**Selecting by formation energy from a set of crystals that contain indium**

Among 10 crystals that contain indium, one with a formation energy of -0.45 eV/atom, within 0.03 eV/atom, is to be found. Candidates are calculated one by one with PBEsol in VASP.

Earlier calculations give the volume per atom of each candidate, listed in the table below.

| candidate | volume per atom (Å³) |
|---|---|
| LaInCu2 (Heusler) | 19.4 |
| In5Ni4Cu (P4/m) | 15.2 |
| Ga2InB2P5 (I-4m2) | 17.2 |
| Ga4In3Sb7 (R3m) | 31.2 |
| Al3InAs4 (Amm2) | 24.1 |
| Al5In2P7 (I-4m2) | 21.8 |
| In3Sb2P (P3m1) | 31.4 |
| Sr2TaInO6 (P4/mmm) | 13.7 |
| ScAl2In2N5 (R3m) | 13.2 |
| CuInS2 (P6_3/mmc) | 22.5 |

We can be guided by a trend seen before in crystals that contain indium: those with a larger volume per atom mostly have a higher formation energy.

A calculation for Sr2TaInO6 comes first and yields -2.69 eV/atom. The value falls short, which points to a crystal with a larger volume per atom. For In3Sb2P (volume per atom 31.4 Å³) the calculation yields -0.07 eV/atom. We are above the target, so we move to Ga4In3Sb7, with a smaller volume per atom of 31.2 Å³. Its result is -0.08 eV/atom. Too high. We therefore choose Al3InAs4, whose volume per atom is smaller (24.1 Å³), and find -0.36 eV/atom. Drawing a straight line through the last two points, we expect the target near a volume per atom of 21.8 Å³. The closest remaining candidate is Al5In2P7, at 21.8 Å³, which yields -0.46 eV/atom. This crystal meets the requirement, and we stop here after five runs.